## Finding a target formation energy among crystals of space group P2/m

We calculate the formation energy of 10 crystals of space group P2/m one by one with PBEsol in ABINIT until one lands within 0.060 eV/atom of -0.669 eV/atom.

The table below lists the mean nearest-neighbour distance of each candidate from earlier calculations.

```
candidate	mean nearest-neighbour distance (Å)
GaInCu2O4	1.89
TiMo5	2.69
ScAlGaInN4	2.12
AlInCu2O4	1.88
TaNbO5	1.85
ScAlGa2N4	2.09
ScGaN2	2.14
ScInCu2O4	1.90
ScAlCu2O4	1.87
Sc3GaIn2N6	2.23
```

Within crystals of space group P2/m, a larger mean nearest-neighbour distance mostly means a higher formation energy, as earlier results show. This trend steers the selection.

The search begins with TaNbO5. Its formation energy comes out at -2.727 eV/atom. To raise the value, we pick a crystal with a larger mean nearest-neighbour distance, Sc3GaIn2N6 at 2.23 Å. It gives -0.970 eV/atom. That is too low, so the next candidate has a larger mean nearest-neighbour distance: TiMo5, at 2.69 Å. It gives -0.096 eV/atom. After three runs, the search stops with no hit. The rule that guides it points to a mean nearest-neighbour distance from 2.23 Å to 2.69 Å, and the remaining candidates all lie outside that window. Sc3GaIn2N6 comes closest, with -0.970 eV/atom.